At what share of I replaced by Br is the mean nearest-neighbour distance of CsI (rock salt) equal to 3.701 Å, within 0.010 Å? We settle this with PBEsol calculations in GPAW. Only the settings 0, 25, 50, 75 and 100 % can actually be computed here.

A first run at 0 % comes out at 3.822 Å. We started at the edge of the range and landed too high. From here the search can only go one way, so we try 25 %. This gives 3.776 Å. Going by a straight line through the two latest runs, the target sits at about 66 %. We run at 75 % and obtain 3.667 Å. A linear estimate from the last two points puts the target near 59 %, so we run at 50 %, the closest setting, and get 3.725 Å. The results for the neighbouring settings 50 % and 75 % bracket 3.701 Å, but both fall outside the tolerance. The nearest is 50 %, at 3.725 Å. If we interpolate in a straight line, the target sits at about 60 %.

All runs so far, listed in the order they were done:

| share replaced (%) | mean nearest-neighbour distance (Å) |
|---|---|
| 0 | 3.822 |
| 25 | 3.776 |
| 75 | 3.667 |
| 50 | 3.725 |